At which strain along [0001] under uniaxial stress does the mean nearest-neighbour distance of IrRu4 (P-3m1) come to 2.6603 Å, within 0.0008 Å? Calculations with CHGNet 0.3.0, carried out in the chgnet package, are used to answer this. A run may be performed at each of the settings -1.5, -1, -0.5 and 0 %, but at no other setting.

At 0 %, the first calculation yields 2.6645 Å. With the value too high, the choice of the next setting follows from physics: stretching a crystal usually moves its atoms apart. The run at -0.5 % gives 2.6604 Å. This is within the tolerance, and the search ends here.